Here the question is which of 15 crystals that contain yttrium has a formation energy of -2.789 eV/atom, within 0.100 eV/atom. To answer it, I calculate the formation energy with PBEsol in GPAW, one crystal at a time. For every candidate I already know the mean atomic mass, as the following table shows.

```
candidate	mean atomic mass (u)
Y2O3 (C2/m)	45.2
LuY3S3O3 (Pm)	58.6
YSn2 (Cmce)	108.8
YScO3 (R3)	36.4
Lu3YZr4Hf8 (P-6m2)	150.4
LaYB4C4 (P4/m)	31.9
Y2HfGeO7 (Cm)	49.2
Ba2YTaF12 (C222)	48.3
YTaO4 (P2_1/c)	55.6
YScO3 (C2/m)	36.4
RbYSO (Pmm2)	55.6
YSc3In2P3N3 (C2/m)	49.0
Y3TiCd5Si6 (P31m)	69.7
YTaSiGeO8 (I-4)	41.5
YSc3O6 (R3)	32.0
```

Earlier results for crystals that contain yttrium show that those with a higher mean atomic mass mostly have a higher formation energy. I use this to guide my choice.

I start with Ba2YTaF12, whose formation energy comes out as -3.735 eV/atom.

Since the value is too low, I choose a crystal with a higher mean atomic mass, namely Y3TiCd5Si6 at 69.7 u. Its result is -0.284 eV/atom.

Since the value is too high, I choose a crystal with a lower mean atomic mass, namely Y2HfGeO7 at 49.2 u. Its result is -3.086 eV/atom.

To bring the value up, I go to a crystal with a higher mean atomic mass: YTaO4 (55.6 u). It gives -3.259 eV/atom.

I expected YTaO4 to come closer, but its result moved away from the target. The mean atomic mass is clearly not all that counts, so I continue. To bring the value up, I go to a crystal with a higher mean atomic mass: LuY3S3O3 (58.6 u). It gives -2.842 eV/atom.

So this is the crystal the search was after, and I stop here.